Among 12 crystals that contain aluminium, we search for one with a band gap of 1.26 eV within 0.20 eV. Candidates are computed one by one using PBE in CP2K. Geometry relaxation had been carried out with PBEsol before these calculations. Each candidate's mean atomic mass, available beforehand, is tabulated below.

```
candidate     structure  mean atomic mass (u)
ZnAl2Se4         spinel                 62.18
TiAl2Ir           I-4m2                 73.51
LaScAlGaO6           R3                 37.66
Al2Cu2Au3Pd2       P3m1                109.42
AlInBi2            R-3m                139.94
Hf2Ti2AlN3        P-3m1                 65.21
YAl4InN6             Cm                 32.97
Al2In3P5          I-4m2                 55.33
MgSc3ZnAlO8         R3m                 27.11
NbAl4Ag2Mo         Pmm2                 64.07
Y2Al5GaN8        P4/mmm                 30.91
TaAlO4               Pc                 45.32
```

Guided by earlier results for crystals that contain aluminium, in which a higher mean atomic mass mostly accompanies a smaller band gap, the search picks candidates accordingly. First in line is LaScAlGaO6, with a band gap of 4.65 eV. Next is Al2Cu2Au3Pd2, whose mean atomic mass of 109.42 u is higher. Its result is 0.00 eV. A lower mean atomic mass is needed, and TiAl2Ir (73.51 u) is calculated next, returning 0.00 eV. Since the value is too low, Al2In3P5 is tried next, having a lower mean atomic mass of 55.33 u. It yields 1.31 eV. Matching the target of 1.26 eV, this crystal is the one sought, found after four runs.